Which of the crystals that contain hafnium has the wanted elastic constant C11

I was looking for one among 11 crystals that contain hafnium with an elastic constant C11 of 437 GPa, to within 10 GPa. Each candidate was calculated in turn in UPET 0.3.1 using PET-OMat-S. Earlier calculations had given the formation energy for every candidate, listed below.

```
candidate	formation energy (eV/atom)
HfMnP (P4/nmm)	-1.0360
HfTi5Ga4 (P4/m)	-0.4093
MgHf2IN3 (P4/mmm)	-1.3170
HfTaFe4 (P6_3mc)	-0.2481
Hf2TiCrN4 (P-3m1)	-1.2098
HfAlWC (P-6m2)	-0.4166
Hf2Pd (I4/mmm)	-0.5260
Hf4AlGeC2 (P-6m2)	-0.7924
HfNbCrN3 (P3m1)	-1.0736
ZrHf2CN2 (I4/mmm)	-1.5649
Hf3InN4 (Pm-3m)	-1.1703
```

In earlier results for crystals that contain hafnium, the elastic constant C11 was mostly lower when the formation energy was higher, which I used to pick the next candidate.

The search began with HfTaFe4, for which I got 190 GPa. Too low, so I moved to a lower formation energy and tried Hf2TiCrN4, whose formation energy is -1.2098 eV/atom. The result was 384 GPa. Joining the last two results with a straight line gave about -1.4725 eV/atom for the formation energy needed. I picked ZrHf2CN2 (-1.5649 eV/atom), the nearest one left, and got 446 GPa. Since that was close enough to 437 GPa, this crystal was the one sought.